The task is to find the share of Al replaced by Ta at which the lattice parameter a of Al (fcc) reaches 4.0355 Å, within 0.0006 Å. We answer this with PET-OMat-S calculations in UPET. The workflow can run calculations only at 0, 1.85, 3.7 and 6.25 %.

We start at 3.7 % and obtain 4.0410 Å. This is above the target, and one run does not show which way to go, so a second run is made at 1.85 %. It gives 4.0368 Å. We moved in the right direction but are not there yet. Going further, to 0 %, gives 4.0351 Å. The result is within the tolerance, which ends the search.